I looked for the share of N replaced by P that brings the lattice parameter c of NbN (NiAs type) to 5.9220 Å, within 0.0200 Å, using PBE in VASP. The calculations can only be done at 0, 5.56, 12.5 and 25 %. Any answer has to come from that set.

Starting at 0 %, the result is 5.5657 Å. That first value was too low, and because it came from the setting at the edge of the range, there's just one direction left to try. 5.56 % came next and gave 5.6060 Å. That moved the right way but not far enough, so the next run is further on, at 12.5 %. It gives 5.6685 Å. Right direction, not enough distance. Going further to 25 % gives 5.9321 Å. This one is inside the tolerance, which ends the search. Between the calculated settings, interpolation puts exactly 5.9220 Å at around 24.52 %.